Among 13 crystals that contain tellurium, one with a maximum zone-centre phonon frequency without LO shift of 283 cm⁻¹, within 10 cm⁻¹, was sought. Each candidate was calculated in turn with PBEsol in the unnamed code. The table below lists the known mean atomic mass of each candidate.

| candidate | mean atomic mass (u) |
|---|---|
| LuTlTe2 (I4/mcm) | 158.64 |
| TiTe2 (CdI2 type) | 101.02 |
| ZnHgTeS (P4/mmm) | 106.41 |
| KTlTe (Pnma) | 123.69 |
| LiAl2AgTe4 (I-4) | 84.90 |
| Tl2CuAgTe4 (I-4) | 136.32 |
| Hg3Te2S (P3m1) | 148.17 |
| CrIn2TeO8 (Cmmm) | 44.77 |
| Mg3HgTe3S (Pmm2) | 86.05 |
| MgZn2Te3 (Cm) | 89.64 |
| NaZn2AlTe4 (I-42m) | 86.39 |
| AgInTe2 (I-42d) | 119.47 |
| BeCdTeSe (Pmm2) | 82.00 |

The choice was guided by earlier results for crystals that contain tellurium, in which a higher mean atomic mass mostly went with a lower maximum zone-centre phonon frequency without LO shift. For Mg3HgTe3S, the first candidate, the maximum zone-centre phonon frequency without LO shift came out as 338 cm⁻¹. The value was above the target. A higher mean atomic mass was needed, and TiTe2, at 101.02 u, gave 277 cm⁻¹. That result was within the tolerance, and the search among the crystals ended with this one.